The task is to find, among 12 crystals of four elements, a crystal whose effective electron mass is 1.450 mₑ to within 0.060 mₑ. Each candidate is calculated separately using VASP with AM05. All structures were relaxed beforehand with PBE, and I kept them fixed for the calculations reported here.

Here are the known values of the minimum direct gap for the candidates, taken from earlier calculations.

```
candidate,minimum direct gap (eV)
LiV2HO6 (R3),2.41
Zr2HfSiO8 (Pmm2),1.65
ScAl2In3N6 (P31m),1.26
Ti2SnPb3O9 (P4/mmm),1.74
Li3AgB4C4 (P2/m),0.73
YScAl2O6 (Imm2),3.79
BaZrAg2Te4 (Cmm2),1.53
ZrGe3Sn2O9 (P-3m1),2.18
Sr3ZrSn2O9 (P-3m1),3.03
LaYAl2O6 (Imm2),4.12
Li2GaInO4 (P-6m2),2.09
LiNb2HO6 (R3),3.24
```

Earlier results for crystals of four elements show that those with a larger minimum direct gap mostly have a larger effective electron mass, and I used this to guide my choice.

First I calculated Li2GaInO4, and the effective electron mass is 0.321 mₑ. Since the result is too low, I moved to YScAl2O6, whose minimum direct gap is larger at 3.79 eV. The result is 1.451 mₑ. This is the crystal I was looking for, so the search ends after two runs.